The task is to find the biaxial strain in the (11-20) plane that gives ScNbC2 (R-3m) a mean nearest-neighbour distance of 2.22 Å, to within 0.01 Å. The mean nearest-neighbour distance is calculated with PET-OMat-S in UPET 0.3.1. Only the settings -3, -2, -1 and 0 % can be computed.

At 0 %, the calculation yields 2.26 Å. The value so far is too high. It is known that stretching a crystal usually moves its atoms apart. The next setting is therefore −2 %, on the side this points to. It gives 2.22 Å. This value is close enough to the target of 2.22 Å. No further run is needed.